**Choice of number of layers for a set electron affinity of PbBr2 (Cmce)**

The question is at which number of layers the electron affinity of PbBr2 (Cmce) reaches 4.527 eV, within 0.006 eV. Calculations with rev-vdW-DF2 in Quantum ESPRESSO answer it. Only the settings 1, 2, 3 and 4 layers are available for runs.

The first run, at 2 layers, gives 4.484 eV.

This falls short of the target. A second setting is tried to see the trend. At 4 layers the result is 4.530 eV.

The result matches the target of 4.527 eV within the tolerance. The search stops after two runs.